The target is a volume per atom of 18.22 Å³ for SrNi2Ge2 (I4/mmm), within 0.01 Å³. The setting to vary is the strain along [001] under uniaxial stress. Each run uses PET-OMat-S in UPET. Runs are possible only at 0, +1, +2 and +3 %.

At 0 %, the first run gives 18.09 Å³.

The current value is too low. Physics tells us that stretching a crystal usually gives it more volume. This points to +1 %, which gives 18.16 Å³.

A linear estimate from the last two runs gives about +1.9 %. The closest setting we can use is +2 %. The result is 18.22 Å³.

This is within the tolerance of the target value. We stop here after three runs.